## On the pressure required for a target volume per atom in HfC (rock salt)

Calculations with PBE in CP2K serve to establish the pressure at which HfC (rock salt) attains a volume per atom of 12.30 Å³, within 0.04 Å³. The available runs are restricted to the settings 0, 4, 8 and 16 GPa.

A first calculation at 16 GPa gives 11.75 Å³.

As the current value is too low and pressure lowers the volume per atom, the search moves to 4 GPa. The result there is 12.28 Å³. The result agrees with the target of 12.30 Å³ within the tolerance, so no further run is needed.